We sought the biaxial strain in the (010) plane at which the volume per atom of KY2AgO4 (C2/m) reaches 14.35 Å³, within 0.02 Å³, using PBEsol calculations in VASP. Runs are available at -2.4, -1.6, -0.8 and 0 % and at no other settings.

The first run, at 0 %, gives 14.83 Å³. The current value is too high. As stretching a crystal usually gives it more volume, the appropriate next setting is -1.6 %, and this yields 14.50 Å³.

A straight line through the last two runs reaches the target at about -2.33 %. The nearest available setting is -2.4 %, which gives 14.35 Å³. This meets the target within the tolerance, and the search is therefore complete.